## Among crystals of three elements, a crystal with the right minimum direct gap

Which of 13 crystals of three elements has a minimum direct gap of 1.8 eV, within 0.2 eV? To find out, the minimum direct gap is calculated with r2SCAN in the unnamed plane-wave code, one candidate at a time. The crystal structures used here had previously been brought to equilibrium with PBE.

The mean atomic mass of all candidates is already available and is shown below.

```
candidate          mean atomic mass (u)
InAlSb2 (R3m)                      96.3
Zr3Sn3N8 (Imm2)                    53.0
InPO3 (R32)                        38.8
CaMnS2 (I4_1/amd)                  39.8
ScTaO4 (Cmc2_1)                    48.3
Y3InN4 (R-3m)                      54.7
GaIn4P5 (R3m)                      68.4
AgNbO3 (C2/c)                      49.8
AuAsO2 (R-3m)                      76.0
Mg4Ta2O9 (P-3c1)                   40.2
ZrSi2N4 (Cc)                       29.1
Ca2BiBr (P-6m2)                    92.3
Li7TaO6 (R3)                       23.3
```

Among crystals of three elements, the mean atomic mass and the minimum direct gap tend to move in opposite directions in earlier results, so a higher mean atomic mass points to a smaller minimum direct gap. This helps decide where to look.

The first candidate is InAlSb2, and its minimum direct gap comes out at 0.5 eV. Being too low, the result points towards a lower mean atomic mass, so AuAsO2 is tried next. Its mean atomic mass is 76.0 u, and it yields 1.9 eV. With that, the target of 1.8 eV is met within the tolerance, and the search has found its crystal after two runs.